Which shear strain between [1-100] and [0001] puts the band gap of ScAlN2 (P-3m1) at 0.17 eV, allowing 0.01 eV either way? Runs with revTPSS in VASP provide the answer. The geometries used here were relaxed in advance with PBEsol. The calculations could be run only at 0, +1.8, +3.6 and +5.4 %.

The search begins at 0 %, which gives 0.28 eV. The first result, from an end of the range, was too high. All remaining settings lie on one side of it. The next choice is +1.8 %. That run returns 0.26 eV. Right direction, not far enough. The search continues at +3.6 %, which yields 0.22 eV. The last two runs define a straight line. It hits the target at roughly +5.8 %. At +5.4 %, the nearest setting, the value is 0.17 eV. That counts as a match for 0.17 eV. The search stops after four runs.